Matching a wanted formation energy within crystals that contain strontium

The question here is which of 8 crystals that contain strontium has a formation energy of -0.440 eV/atom, within 0.100 eV/atom. We calculate the formation energy for one candidate at a time, using MACE-MPA-0 in MACE. Earlier calculations provide the volume per atom of every candidate, as summarized in the following table.

\begin{tabular}{lrr}
\hline
candidate & structure & volume per atom (Å³) \\
\hline
BaSr3Sb2O & I4mm & 32.1 \\
Sr3Ca3Hg4 & Amm2 & 33.9 \\
SrNiWAs2 & I-4m2 & 20.3 \\
Sr2ScNbO6 & I4/m & 13.6 \\
Sr3SeO2 & I4/mmm & 23.2 \\
Ba2SrPb3O9 & Cmmm & 16.2 \\
Sr2ZrNbO6 & I4/m & 14.0 \\
Ba2Na3SrP3 & Amm2 & 27.6 \\
\hline
\end{tabular}

For crystals that contain strontium, earlier calculations show that the formation energy is mostly higher where the volume per atom is larger. We made use of this trend when choosing candidates.

The search begins with BaSr3Sb2O. Its formation energy is -1.627 eV/atom.

The result is below the target. We therefore pick Sr3Ca3Hg4, whose volume per atom is larger at 33.9 Å³, and obtain -0.455 eV/atom.

This crystal is the one the search was after. Finding it took two runs in total.